### Control of the minimum direct gap of InP (zinc blende) by the thickness of a film with (110) faces

For InP (zinc blende), we search for the thickness of a film with (110) faces that gives a minimum direct gap of 1.30 eV, within 0.04 eV, using PBE as implemented in SIESTA 5.4.2. We use crystal structures that were previously relaxed with PBEsol. We compute this quantity only at 4.2, 8.3, 12.5 and 16.6 Å.

Starting at 4.2 Å, we obtain a value of 2.11 eV.
Because the first run sits at an extreme setting and its value exceeds the target, every remaining candidate lies on one side. The next run uses 8.3 Å and yields 1.52 eV.
Since the step points in the right direction but is too small, the next run is at 12.5 Å. It yields 1.31 eV.
The result meets the tolerance, and no further runs are needed.